Screening arsenic-doped crystals that contain oxygen by substitution energy

The goal here is to find, among 11 arsenic-doped crystals that contain oxygen, a crystal with a substitution energy of 2.7 eV, within 0.2 eV. Each candidate is calculated separately with MACE-MPA-0 in MACE. Earlier calculations give the change in volume per atom for every candidate, as shown in the following table.

\begin{tabular}{lrrr}
\hline
candidate & crystal structure & defect & change in volume (\%) \\
\hline
SnO2 & Pa-3 & As-doped, cell of 24 atoms & 10.4 \\
ZnCdO2 & R3m & As-doped, cell of 28 atoms & 3.6 \\
MgSiO3 & Pnma & As-doped, cell of 40 atoms & 7.5 \\
HfIrRu2O8 & Immm & As-doped, cell of 24 atoms & 4.5 \\
La2O3 & P-3m1 & As-doped, cell of 30 atoms & 6.9 \\
BaTiO3 & Amm2 & As-doped, cell of 40 atoms & 5.8 \\
Ca2SnO4 & Pbam & As-doped, cell of 28 atoms & 6.5 \\
ZrSO & P4/nmm & As-doped, cell of 24 atoms & 0.7 \\
KTaO3 & cubic perovskite & As-doped, cell of 40 atoms & 8.4 \\
Bi2TeO2 & I4/mmm & As-doped, cell of 25 atoms & -1.2 \\
HfSO & P2\_13 & As-doped, cell of 24 atoms & 0.9 \\
\hline
\end{tabular}

The choice of candidate is guided by earlier results for arsenic-doped crystals that contain oxygen, in which a larger change in volume per atom mostly came with a higher substitution energy.

For As-doped BaTiO3, the first candidate, the calculated substitution energy is 7.9 eV.

The value lies above the target. We therefore choose a crystal with a smaller change in volume per atom, namely As-doped ZrSO (0.7 %), which gives 1.9 eV.

The linear estimate from the last two results is a change in volume per atom of about 1.4 %. The closest remaining candidate is As-doped HfSO, with 0.9 %, and it yields 2.8 eV.

The search ends here, as this crystal matches what we were looking for.